Calculations with PET-OMAD-S in UPET 0.3.1 are used to answer one question: at which share of Ta replaced by V does TaB2 (P6/mmm) reach a maximum zone-centre vibration frequency of 949.7 cm⁻¹, within 3.0 cm⁻¹? The choice is restricted. Runs are possible at 0, 33.3, 66.7 and 100 %, and not at values in between.

The search begins at 33.3 %, and this run gives 871.6 cm⁻¹.

The result is too low, but one point alone does not show the direction. A second run at 100 % gives 947.9 cm⁻¹. This meets the target of 949.7 cm⁻¹ within the tolerance. The search took two runs.